### Si3Ge3N8 (P-6): matching a target band gap through the share of Si replaced by Sn

In this example we wanted to know at which share of Si replaced by Sn the band gap of Si3Ge3N8 (P-6) reached 1.61 eV, within 0.20 eV. We answered this with rev-vdW-DF2 calculations in CP2K 2026.2. We could only run calculations at 0, 33.3, 66.7 and 100 %, so we limited the search to these settings.

We started at 0 % and got 2.96 eV. We had started at one end of the range, and the result there was already too high. Because no setting lay further out on that side, the search could only continue in the other direction. The next run used 66.7 % and returned 1.22 eV. Between 0 % and 66.7 % the value had crossed the target. A run at 33.3 %, between the two, gave 2.02 eV. The results for 33.3 % and 66.7 % lay on either side of the target of 1.61 eV, but each was outside the tolerance. Because 33.3 % and 66.7 % were adjacent settings, the search stopped here. The nearest result came from 66.7 %, at 1.22 eV. Interpolating linearly, we found that the target would be met at about 50 %.